We look for the biaxial strain in the (001) plane at which LaAlO3 (cubic perovskite) has a density of 6.33 g/cm³, within 0.02 g/cm³. All runs use PBE in VASP 6.6.1. Only the settings -2, -1, 0, +1 and +2 % are available for runs.

At +2 %, the first run gives 6.26 g/cm³. The value so far is too low. Since stretching a crystal usually lowers its density, the next run used +1 %, which gave 6.34 g/cm³.

That lies within tolerance of the target of 6.33 g/cm³. The search ends after two runs. Exactly 6.33 g/cm³ would follow at about +1.12 %, interpolating between the runs.